Using PET-OMat-S in UPET, we calculate the Debye temperature of 12 crystals of three elements one at a time until one lies within 10.0 K of 276.3 K.

The table below lists the mean nearest-neighbour distance of each candidate from earlier calculations.

| candidate | structure | mean nearest-neighbour distance (Å) |
|---|---|---|
| Nb2SiN3 | P-3m1 | 2.07 |
| TaCoSi2 | Pmmm | 2.62 |
| NiPtTe2 | P-3m1 | 2.71 |
| NiAu5Sn6 | R-3 | 2.73 |
| ScAlAu | P6_3mc | 2.72 |
| BAsO4 | I-4 | 1.52 |
| GdMgIr4 | F-43m | 2.80 |
| ThCoSn | P-62m | 2.85 |
| CrWO6 | P2_1 | 1.75 |
| ZrTaGe2 | R-3m | 2.66 |
| HfMoN2 | P312 | 2.24 |
| Nb2CrCo3 | P6_3/mmc | 2.51 |

For crystals of three elements, earlier results link a larger mean nearest-neighbour distance to a lower Debye temperature in most cases. The choice of candidates follows this rule.

First we calculate NiPtTe2: the Debye temperature is 193.3 K. Since the value is below the target, the next choice is Nb2CrCo3, whose mean nearest-neighbour distance is smaller at 2.51 Å. The result is 467.5 K. The last two results, joined by a straight line, point to a mean nearest-neighbour distance near 2.65 Å. Running ZrTaGe2, whose mean nearest-neighbour distance of 2.66 Å is the nearest among those left, gives 272.0 K. With this result the target of 276.3 K is met, and the search among the crystals is complete.